At which pressure does the minimum direct gap of SiGe (Pmma) come to 0.566 eV, within 0.005 eV? This is answered with PBE in FLEUR. The crystal structures had been relaxed with PBEsol before these calculations. Runs are available only at 0, 1.5, 3 and 6 GPa.

At 0 GPa, the first run gives 0.592 eV. Too high a result at the end of the range leaves only one direction open. The first run gave such a result. The next run therefore uses 3 GPa. It yields 0.543 eV.

By a linear estimate from the last two runs, the target lies at about 1.6 GPa. The next run is at 1.5 GPa, the closest setting. It gives 0.568 eV. This lies close enough to the target of 0.566 eV. The search stops after three runs.

Every run described so far appears in the table below, in the order in which it was done.

| pressure (GPa) | minimum direct gap (eV) |
|---|---|
| 0 | 0.592 |
| 3 | 0.543 |
| 1.5 | 0.568 |